Among 14 crystals that contain hafnium, one is wanted with a formation energy of -1.226 eV/atom, give or take 0.090 eV/atom. The formation energy comes from PBE calculations in VASP 6.6.1, run for one candidate at a time.

For each candidate, the mean nearest-neighbour distance is known from earlier calculations:

```
candidate           mean nearest-neighbour distance (Å)
La2HfSe2N2 (P-6m2)                                2.534
Zr3HfSe8 (P-4m2)                                  2.692
Zr4HfC2N3 (Cm)                                    2.293
ZrHfNb2Se8 (P2/m)                                 2.727
HfZnTl2S4 (C2/m)                                  2.639
Hf2TiGeO8 (P-4m2)                                 1.969
Cs4HfSnI12 (R-3m)                                 3.188
HfW5N6 (C2/m)                                     2.097
HfNbSi2O8 (P-4m2)                                 1.883
Ca2ZrHfO6 (Fm-3m)                                 2.224
HfNbVSi6 (P2)                                     2.553
Zr3Hf2CN4 (I4mm)                                  2.277
Y2Hf2InN5 (R-3m)                                  2.350
Zr2HfCN2 (C2)                                     2.286
```

As a guide, earlier results show that crystals that contain hafnium with a larger mean nearest-neighbour distance mostly have a higher formation energy.

A first calculation for HfNbSi2O8 yields a formation energy of -2.367 eV/atom. Since the result is below the target, a crystal with a larger mean nearest-neighbour distance comes next. Y2Hf2InN5, at 2.350 Å, gives -1.391 eV/atom. The last two results, joined by a straight line, suggest a mean nearest-neighbour distance of about 2.429 Å. Next is therefore La2HfSe2N2, at 2.534 Å, the nearest remaining candidate, giving -1.277 eV/atom. This crystal is within the tolerance, and the search is complete.